This brief records a search for the biaxial strain in its plane that brings the band gap of Pb2SeS (single layer) to 1.338 eV, to within 0.005 eV, using LDA (VWN) as implemented in FLEUR. The geometries were not optimised in these runs but taken from relaxations performed with PBEsol. The admissible settings are limited to 0, +0.5, +1 and +2 %.

The first run, at 0 %, gives 1.231 eV. An extreme setting was used for the first run, and the resulting value fell short of the target. The remaining settings all lie on one side of it. Of these, +0.5 % came next and gave 1.258 eV. From the last two runs, a linear estimate puts the target at approximately +1.98 %. The nearest setting that can be used is +2 %, which gives 1.335 eV. The value is sufficiently close to the target of 1.338 eV, and the search is complete after three runs.